The question is which of 16 crystals that contain platinum has a density of 6.35 g/cm³, within 0.40 g/cm³. The density is calculated with r2SCAN in VASP, one candidate after the other. Candidates and their known mean atomic mass:

| candidate | mean atomic mass (u) |
|---|---|
| HfTiPt2S8 (C2/m) | 72.75 |
| Al4CoPt (P4/mmm) | 60.32 |
| Pt3SnTe8 (P2/m) | 143.73 |
| Ni2Pd2Pt2Si3 (Amm2) | 89.40 |
| Pd5PtSi3 (Amm2) | 90.16 |
| YPt3B (R-3m) | 136.99 |
| PtMo (WC type) | 145.52 |
| CoNi4Pd2Pt (P4mm) | 87.70 |
| Pd3Pt2RuSi3 (Pm) | 99.42 |
| Ti5Pt3Si8 (Pm) | 65.58 |
| PtPbTeS (R3m) | 140.49 |
| CoPtSi2 (Pmc2_1) | 77.55 |
| CuPtTe2 (P4/mmm) | 128.46 |
| Au4Pt (Im-3m) | 196.59 |
| SrPtSi3 (I4mm) | 73.39 |
| Al4NiCu2Pt (Pmmm) | 61.10 |

In earlier results for crystals that contain platinum, the mean atomic mass and the density mostly rise together. A higher mean atomic mass points to a higher density. This guides the search. The first candidate is Pd3Pt2RuSi3. Its density comes out as 11.41 g/cm³. The result is above the target. Next is Al4CoPt, whose mean atomic mass is lower, at 60.32 u. It gives 6.25 g/cm³. This is the crystal the search looked for.